We look for the biaxial strain in the (010) plane that gives W2MoSi6 (C2/m) an in-plane stress of -3.08 GPa, within 0.60 GPa. Each run is a MACE-MPA-0 calculation in MACE. Runs were possible at a fixed set of settings only. These were -1, -0.5, +0.5 and +1 %.

A first calculation at +1 % gives 5.79 GPa.

It is known that more stretching needs more tensile stress. With the value too high, the search turns to +0.5 %. The result there is 2.94 GPa.

Draw a straight line through the last two points. It reaches the target near -0.56 %. At -0.5 %, the nearest option, the result is -3.04 GPa.

This is close enough to the target of -3.08 GPa. The search stops after three runs.